Selection of a crystal with a chosen basal-plane lattice thermal conductivity at 300 K from crystals that contain selenium

This search runs through 16 crystals that contain selenium to find a basal-plane lattice thermal conductivity at 300 K of 49.7 W/(m K), allowing 2.0 W/(m K). Calculations with PBEsol in GPAW are done for one crystal at a time. Earlier calculations provide the following transverse speed of sound for the candidates.

| candidate | transverse speed of sound (km/s) |
|---|---|
| Cd2SeS (P-4m2) | 1.8 |
| ZnSe (wurtzite) | 2.3 |
| CdSe (wurtzite) | 1.7 |
| Be4Te3Se (P-4m2) | 2.9 |
| GaCuSe2 (I-42d) | 2.3 |
| CsLiSe (P4/nmm) | 1.7 |
| GeSe (R3m) | 2.5 |
| Mg3TeSe2 (I-4m2) | 2.0 |
| SiSe2 (I-42d) | 1.9 |
| ZnCdSeS (P3m1) | 2.1 |
| CsScSe2 (R-3m) | 2.3 |
| CsLaSe2 (R-3m) | 1.9 |
| Be2SeS (I-42d) | 4.1 |
| GeSe2 (I-42d) | 1.5 |
| RbBiSe2 (R-3m) | 1.8 |
| HgAl2Se4 (I-4) | 1.9 |

The choice is guided by earlier results for crystals that contain selenium. In these, a higher transverse speed of sound mostly accompanies a higher basal-plane lattice thermal conductivity at 300 K.

The calculation for Mg3TeSe2, the first candidate, yields 9.3 W/(m K). The result falls short of the target. The next candidate should have a higher transverse speed of sound, and Be2SeS, at 4.1 km/s, is chosen. It yields 56.0 W/(m K). This is too high, so a crystal with a lower transverse speed of sound is next: Be4Te3Se, with 2.9 km/s. It gives 49.8 W/(m K). This crystal is the one sought, and the search ends.